### Crystals that contain copper: selection by elastic constant C12

Among 11 crystals that contain copper, a crystal with an elastic constant C12 of 42 GPa, to within 6 GPa, was sought. Candidates were calculated one after another with SevenNet-0, using SevenNet 0.13.0. Previously calculated values of the volume per atom for the candidates were as follows.

| candidate | structure | volume per atom (Å³) |
|---|---|---|
| MgCuO2 | R-3m | 9.70 |
| CoCuPtRu | P4mm | 12.87 |
| TiAlCoCu | P4mm | 13.13 |
| In2CuPSe2 | I-4m2 | 25.70 |
| Cu4Ag5 | I4/mmm | 15.35 |
| Co3Cu | R-3m | 11.14 |
| Ni2CuPt12 | I4/m | 14.91 |
| AlCuF4 | R-3m | 10.75 |
| CuAg | WC type | 15.23 |
| CaCuS2 | P4/mmm | 20.15 |
| CoCu | NiAs type | 11.43 |

The choice of candidates was guided by earlier results for crystals that contain copper, in which the elastic constant C12 was mostly lower where the volume per atom was larger. For MgCuO2, the first candidate, the calculated elastic constant C12 was 219 GPa. Being too high, the result led to the choice of CaCuS2, a crystal with a larger volume per atom of 20.15 Å³, which yielded 74 GPa. By a linear estimate from the two latest results, the target corresponds to a volume per atom of about 22.46 Å³. The closest remaining candidate, In2CuPSe2 at 25.70 Å³, yielded 31 GPa. The search, which comprised three runs in total, did not produce the wanted crystal. Its guiding rule and the results obtained up to that point required a volume per atom from 20.15 Å³ to 25.70 Å³, and no remaining candidate met this condition. The nearest result, 31 GPa, belonged to In2CuPSe2.